Among 13 crystals of space group P6_3/mmc, the search looks for a maximum zone-centre phonon frequency without LO shift of 713 cm⁻¹, within 20 cm⁻¹. Each candidate receives its own calculation with PET-MAD-S 1.6+D3(BJ) in UPET 0.3.1.

Each candidate already has a calculated volume per atom from earlier work, listed here:

| candidate | volume per atom (Å³) |
|---|---|
| GaS | 21.4 |
| InCuO2 | 13.5 |
| InTe | 35.4 |
| GaSe | 24.4 |
| GaInSe3 | 24.5 |
| CsHgSb | 39.7 |
| NaHgSb | 28.6 |
| WS2 | 18.0 |
| GaAgO2 | 11.8 |
| Ti3Ga | 15.9 |
| InSe | 29.4 |
| GaInO3 | 11.4 |
| InS | 26.3 |

In earlier results for crystals of space group P6_3/mmc, the maximum zone-centre phonon frequency without LO shift is mostly lower when the volume per atom is larger. The candidates are chosen with this in mind. A calculation for InTe, the first candidate, gives a maximum zone-centre phonon frequency without LO shift of 208 cm⁻¹. Since the value lies below the target, the search picks InCuO2, whose volume per atom of 13.5 Å³ is smaller. It gives 723 cm⁻¹. The crystal therefore fits the target, which ends the search.